Finding the pressure at which Pt2Si (I4/mmm) reaches a set maximum zone-centre phonon frequency without LO shift

For Pt2Si (I4/mmm), find the pressure at which the maximum zone-centre phonon frequency without LO shift comes to 360.0 cm⁻¹ within 1.0 cm⁻¹. Each run is a calculation with PBEsol in the unnamed code. Only the following settings are available: 0, 1.5, 3 and 6 GPa.

Run one is made at 0 GPa and gives 340.8 cm⁻¹. Result of the first run: too low, at an extreme setting. That leaves the settings on one side only. Next: 1.5 GPa, which gives 346.1 cm⁻¹. Next comes 6 GPa, the available setting nearest to 5.4 GPa, where a straight line through the last two runs reaches the target. It gives 360.7 cm⁻¹. Since this lies within the tolerance of the target value, no further runs are needed.

For reference, here are all the runs in the sequence in which they were made.

```
pressure (GPa)  max. phonon at Γ, no LO shift (cm⁻¹)
0                                              340.8
1.5                                            346.1
6                                              360.7
```